We have 15 crystals of space group P4/mmm and want the one whose volume per atom is 10.8 Å³, give or take 0.6 Å³. Each candidate is calculated separately with MACE-MPA-0 in MACE 0.3.16. Here are the candidates with their mean atomic mass, which is known beforehand.

| candidate | mean atomic mass (u) |
|---|---|
| SrTi2SnS6 | 49 |
| TeSe3 | 91 |
| NbZn2Fe | 70 |
| Ba3CaN2O | 71 |
| RbLaRu2O6 | 52 |
| LiAg2Sn | 85 |
| TiW | 116 |
| NiCu | 61 |
| Sc2AlRuO6 | 31 |
| AlRuBi2O6 | 64 |
| Nb5Mo3 | 94 |
| CoNi6Cu | 59 |
| AlFeBi2O6 | 60 |
| CoNi6Pd | 65 |
| ZnSn3O4 | 61 |

Looking at earlier results for crystals of space group P4/mmm, the ones with a higher mean atomic mass mostly show a larger volume per atom, so the mean atomic mass serves as a guide in the choice. I started with LiAg2Sn, which gives 18.8 Å³. The result is above the target, so I moved to a crystal with a lower mean atomic mass, namely RbLaRu2O6 (52 u). That gives 12.9 Å³. That is too high, so the next candidate should have a lower mean atomic mass: SrTi2SnS6, with 49 u. It gives 21.5 Å³. The result for SrTi2SnS6 moved away from the target. The mean atomic mass is a guide here, not the whole story. To bring the value down, the next candidate needs a lower mean atomic mass. That is Sc2AlRuO6, with 31 u, which gives 11.0 Å³. So this crystal is the one, found after four runs.